We want to find, among 11 films with (110) faces, one whose electron affinity is 4.284 eV to within 0.100 eV. Each candidate is calculated in turn with WC in Quantum ESPRESSO. The crystal structures had been relaxed beforehand with r2SCAN.

For each candidate the band gap is already known from earlier calculations. These values are collected below.

| candidate | crystal structure | film | band gap (eV) |
|---|---|---|---|
| SiC(110) | zinc blende | 6.2 Å, H-capped | 2.37 |
| CdGeP2(110) | I-42d | 8.1 Å | 0.91 |
| TiCoSb(110) | half-Heusler | 12.5 Å | 0.25 |
| CdSnP2(110) | I-42d | 8.3 Å | 0.90 |
| GaInS3(110) | C2/m | 11.0 Å | 0.20 |
| NaSbO2(110) | C2/c | 9.2 Å | 1.85 |
| BaO2(110) | I4/mmm | 16.0 Å | 2.15 |
| Li2SiO3(110) | Cmc2_1 | 14.0 Å | 4.39 |
| AlAs(110) | zinc blende | 8.0 Å | 1.13 |
| Ta2O5(110) | C2/c | 9.1 Å | 3.07 |
| Na3BrCl2(110) | I4/mmm | 11.4 Å | 4.68 |

Earlier results for films with (110) faces show that those with a larger band gap mostly have a smaller electron affinity. This guides the choice of the next candidate. The first candidate is BaO2(110), and its electron affinity comes out as 1.027 eV. Since the result is too low, we move to GaInS3(110), whose band gap of 0.20 eV is smaller. Its result is 5.334 eV. A linear estimate from the last two results suggests a band gap near 0.68 eV. The closest remaining candidate is CdSnP2(110), at 0.90 eV, which yields 4.349 eV. This crystal is the one we were looking for, found after three runs.